The aim here is to find the strain along [111] under uniaxial stress that gives BaTiO3 (cubic perovskite) a band gap of 1.71 eV, within 0.01 eV. I ran the calculations with PBEsol in the unnamed plane-wave code. Runs can be done at -3.6, -2.4, -1.2 and 0 % and at no other setting.

The search began at 0 %, with a result of 1.82 eV. The first run, made at the limit of the available settings, produced a value that was too high. All remaining candidates therefore lay on one side of it, and of these I took −1.2 %, which gave 1.77 eV. Drawing a straight line through the last two results, I expected the target near −2.6 %. The closest setting I could use was −2.4 %, which gave 1.71 eV. Since this lies within the tolerance, no further runs were needed. The search took three runs in total.

Here is the complete list of runs, in the sequence in which I made them:

```
strain (%)	band gap (eV)
0	1.82
-1.2	1.77
-2.4	1.71
```